# Crystals that contain tin: finding a match for a target mean nearest-neighbour distance

Here we have 11 crystals that contain tin, and we want the one whose mean nearest-neighbour distance is 2.565 Å, within 0.030 Å. We'll compute mean nearest-neighbour distance candidate by candidate with PET-OMat-S in UPET.

We start from the mean atomic mass of each candidate, which is already known:

| candidate | structure | mean atomic mass (u) |
|---|---|---|
| PtSnPb4C4 | P3m1 | 119.06 |
| Si3SnO8 | Cmmm | 27.58 |
| ZnSnTeSe | Pm | 97.67 |
| CdSnSbN | P3m1 | 91.72 |
| NiAg2Sn | P4/nmm | 98.29 |
| Si7Ge4SnC4 | P3m1 | 40.87 |
| AuPd5Sn6 | P-3m1 | 120.11 |
| Hf4Sn2CN | P-3m1 | 122.17 |
| ScTaSn2 | Pmn2_1 | 115.83 |
| Ge5SnPb4 | Imm2 | 131.07 |
| Si5Sn | Imm2 | 43.19 |

In crystals that contain tin, the trend from earlier results is that the mean nearest-neighbour distance is mostly larger where the mean atomic mass is higher. We'll let that guide the choice.

1. First up is NiAg2Sn: 2.734 Å.
2. The value being too high, the search turns to CdSnSbN, which has a lower mean atomic mass (91.72 u). Its calculated value is 2.339 Å.
3. A straight line through the last two results puts the target at a mean atomic mass of about 95.48 u. The closest remaining candidate is ZnSnTeSe, at 97.67 u, and it gives 2.571 Å.

So this is the crystal we were looking for.